Using PBEsol in Quantum ESPRESSO, we determine at which strain along [0001] under uniaxial stress the uniaxial stress of AlBN2 (R3m) comes to 3.4 GPa, within 0.6 GPa. The data set covers the settings -1, -0.5, +0.5 and +1 % and no others.

The search starts at -0.5 %, and the value there is -3.2 GPa. The value so far is too low. Since more stretching needs more tensile stress, the next setting to try is +1 %, which gives 6.3 GPa. A straight line through the last two runs reaches the target at about +0.54 %. The nearest available setting is +0.5 %, which gives 3.2 GPa. Since this lies within the tolerance, the search is finished.